At which thickness of a film with (001) faces does the work function of IrMo (Pmma) come to 5.277 eV, within 0.009 eV? We settle this by calculations with PBEsol in VASP. Calculations are available only at the following settings: 4.8, 9.6, 14.4 and 19.2 Å.

At 9.6 Å, the first run gives 5.163 eV. This is too low, and from one run alone we cannot tell which way to go. A second run at 14.4 Å gives 5.113 eV. The last step went the wrong way, so we go to the other side, to 4.8 Å, which gives 5.277 eV. This is close enough to 5.277 eV to end the search, which took three runs in total.